The goal is to find the biaxial strain in the (001) plane that brings the volume per atom of MnIr (P4/mmm) to 13.05 Å³, with a tolerance of 0.04 Å³. Each run is a PBEsol calculation in VASP. In this exercise, calculations are limited to -2.4, -1.2, 0, +1.2 and +2.4 %.

At 0 %, the first calculation gives 12.67 Å³. We move to +1.2 %, since the value so far is too low and stretching a crystal usually gives it more volume. This run gives 12.85 Å³.

A straight line through the last two runs reaches the target at about +2.5 %. The nearest available setting is +2.4 %, which gives 13.03 Å³. This is within the tolerance, so the search ends here.